### Looking through crystals that contain sulfur for a given effective electron mass

I am looking for a crystal among 16 crystals that contain sulfur whose effective electron mass is 0.979 mₑ, within 0.030 mₑ. Each candidate is calculated in turn with rev-vdW-DF2 in VASP 6.6.1. The following table shows the minimum direct gap of the candidates, as obtained in earlier calculations.

<table>
<tr><th>candidate</th><th>structure</th><th>minimum direct gap (eV)</th></tr>
<tr><td>GaInS2</td><td>R3m</td><td>0.82</td></tr>
<tr><td>HfSn2S6</td><td>C2/m</td><td>0.82</td></tr>
<tr><td>SI2</td><td>rutile</td><td>0.97</td></tr>
<tr><td>SBr</td><td>Aea2</td><td>1.82</td></tr>
<tr><td>PtSn4S10</td><td>P-3m1</td><td>1.45</td></tr>
<tr><td>Ga4TeSeS2</td><td>Cm</td><td>0.79</td></tr>
<tr><td>SF6</td><td>Im-3m</td><td>5.71</td></tr>
<tr><td>ZrSn4Se2S8</td><td>P3m1</td><td>1.00</td></tr>
<tr><td>BiSI</td><td>Pnma</td><td>1.72</td></tr>
<tr><td>Ga3In5S8</td><td>P3m1</td><td>0.78</td></tr>
<tr><td>Al2SeS</td><td>R3m</td><td>2.28</td></tr>
<tr><td>WMo2Se2S4</td><td>P3m1</td><td>0.95</td></tr>
<tr><td>In5BiS9</td><td>Cm</td><td>1.49</td></tr>
<tr><td>HgPbS2</td><td>P3m1</td><td>0.81</td></tr>
<tr><td>GeSn2Se3S3</td><td>Cm</td><td>0.52</td></tr>
<tr><td>Sn2Se3S</td><td>Pc</td><td>0.66</td></tr>
</table>

For crystals that contain sulfur, earlier results suggest that a larger minimum direct gap mostly goes with a larger effective electron mass, and the choice of candidates follows this.

The calculation for In5BiS9, the first candidate, gives 0.443 mₑ. Too low, so I pick Al2SeS, whose minimum direct gap is larger at 2.28 eV. Its result is 0.464 mₑ. The value falls short, so I move to SF6, where the minimum direct gap is larger (5.71 eV). It gives 0.982 mₑ. This is the crystal that was looked for, so the search ends here.